The task is to find which of 13 films that contain carbon has an electron affinity of 4.43 eV, give or take 0.10 eV. Each candidate is calculated in turn with HSE06@PBE, using GPAW 26.7.0. Before these calculations, each structure was relaxed with another method, PBE. Previous calculations have established the band gap of every candidate. These values are collected in the following table.

| candidate | crystal structure | film | band gap (eV) |
|---|---|---|---|
| SnCO4(100) | I-4 | 9.7 Å | 3.736 |
| GeC(10-10) | wurtzite | 11.3 Å, H-capped | 3.473 |
| SiC(110) | zinc blende | 14.0 Å, H-capped | 2.616 |
| NaC(110) | I4_1/acd | 12.0 Å | 4.427 |
| KCaCO3F(11-20) | P-6m2 | 12.9 Å | 5.631 |
| Al2TeC(11-20) | R3m | 5.5 Å | 0.904 |
| SiSnC2(11-20) | R3m | 5.0 Å | 0.786 |
| Si2SnC3(100) | Imm2 | 9.7 Å | 1.047 |
| PbCO3(010) | Pnma | 5.2 Å | 5.432 |
| CaMgC4(010) | Cm | 7.4 Å | 4.111 |
| SiGe2Sn3C6(010) | Cm | 15.3 Å | 1.203 |
| CO2(100) | P4_12_12 | 8.2 Å | 7.311 |
| HfSiC2(11-20) | R3m | 9.9 Å | 1.496 |

Earlier results for films that contain carbon show that those with a larger band gap mostly have a smaller electron affinity. This trend guides the choice among the candidates. First in line is PbCO3(010), with a result of 2.48 eV. Too low, so we move to a smaller band gap. The choice is SiC(110), whose band gap is 2.616 eV, and its result is 3.03 eV. The last result lies below the target, which calls for a smaller band gap. The candidate SiSnC2(11-20), at 0.786 eV, yields 4.41 eV. The search stops at SiSnC2(11-20), whose result of 4.41 eV meets the target, after three runs.